VASP calculations with r2SCAN+D3(BJ) guide the search. The target is a volume per atom of 20.39 Å³ for WSnSeS3 (P3m1), within 0.05 Å³. We vary the biaxial strain in the (0001) plane. We restrict the search to the settings we can compute, which are -1, 0, +1 and +2 %.

The search starts at +2 %, with a result of 21.40 Å³.

Our current result is too high. Because stretching a crystal usually gives it more volume, we choose +1 % next. That run gives 21.07 Å³.

The linear estimate from the last two runs is about -1.1 %. The nearest setting we can use is -1 %. The result is 20.39 Å³.

The result is within the tolerance, so no further run is needed.